Searching among crystals of space group I-42m for a target band gap

We have 8 crystals of space group I-42m and want one with a band gap of 0.7 eV, give or take 0.1 eV. The band gap is calculated with LDA, using SIESTA, for one crystal at a time.

For each candidate, the formation energy is known from previous calculations. We list these values first.

```
candidate     formation energy (eV/atom)
AlCd2AgTe4                         -0.26
AlCd2AgS4                          -0.78
In2Ag7Au5Sn2                       -0.08
Pd4SeO3                            -0.50
Mg2GaAuS4                          -0.99
Li2AgPSe4                          -0.52
Mg2GaAgS4                          -1.07
Ag2HgSiTe4                          0.04
```

The search is guided by a trend seen in earlier results for crystals of space group I-42m, where a higher formation energy mostly goes with a smaller band gap.

The search starts at Li2AgPSe4, and the band gap we obtain is 1.2 eV.

To bring the result down, we pick a crystal with a higher formation energy, namely AlCd2AgTe4 at -0.26 eV/atom. The calculation gives 1.0 eV.

Too high. We therefore choose In2Ag7Au5Sn2, with a higher formation energy of -0.08 eV/atom, and obtain 0.0 eV.

After three runs, the search ends without a match. The results so far, together with the rule that guided the search, place the wanted crystal at a formation energy between -0.26 eV/atom and -0.08 eV/atom, but none of the untried candidates falls in that range. The closest result was that of AlCd2AgTe4, at 1.0 eV.